For SrF2 (fluorite), we look for the pressure at which the band gap comes to 7.09 eV, allowing a deviation of 0.03 eV. Each run uses PBE+D4 in VASP. Calculations are available only at the following settings: 0, 2, 4, 6 and 8 GPa.

To start, we try 0 GPa, which gives 6.82 eV. Our first choice was an extreme setting, and it produced a value that is too low. Only one side of the range is left to search. Running 4 GPa gives 7.11 eV. Here the result meets the target within the tolerance, and the search is complete after two runs. An interpolated estimate for exactly 7.09 eV is about 3.72 GPa.